Films with (0001) faces: screening by ionisation energy

Among 17 films with (0001) faces, one is sought whose ionisation energy equals 4.79 eV to within 0.20 eV. Candidates are calculated in turn with r2SCAN, using VASP. For each of the candidates, the band gap is already known from previous calculations and is shown below.

| candidate | crystal structure | film | band gap (eV) |
|---|---|---|---|
| Ga2O3(0001) | R-3c | 11.2 Å | 3.45 |
| Si3As3N(0001) | P6_3/m | 5.7 Å | 1.19 |
| MgTiO3(0001) | R-3 | 13.9 Å | 4.04 |
| ScInO3(0001) | R-3 | 19.1 Å | 3.50 |
| Lu2S3(0001) | R-3c | 6.0 Å | 2.32 |
| Sc2O3(0001) | P-3m1 | 16.7 Å | 4.16 |
| Pr2O3(0001) | P-3m1 | 5.9 Å | 0.50 |
| LaOF(0001) | R-3m | 6.7 Å | 4.70 |
| SiGe(0001) | P-6m2 | 6.5 Å, H-capped | 1.29 |
| Sr3CrN3(0001) | P6_3/m | 5.2 Å | 0.50 |
| C(0001) | P6_3/mmc | 16.5 Å, H-capped | 2.86 |
| SiSn(0001) | P-6m2 | 20.9 Å, H-capped | 0.46 |
| GaP(0001) | R-3m | 6.4 Å | 2.15 |
| LaCl3(0001) | P6_3/m | 8.7 Å | 4.33 |
| TiZnO3(0001) | R-3 | 4.6 Å | 3.29 |
| SiO2(0001) | P3_221 | 7.3 Å | 4.32 |
| Na3Bi(0001) | P6_3/mmc | 14.4 Å | 0.47 |

The choice follows a trend seen in earlier results for films with (0001) faces, in which a larger band gap mostly goes with a higher ionisation energy. GaP(0001) is calculated first and gives 5.00 eV. Being too high, this result points to a crystal with a smaller band gap. The choice falls on SiGe(0001) (1.29 eV), which yields 4.73 eV. This crystal is the one sought, and the search concludes after two runs.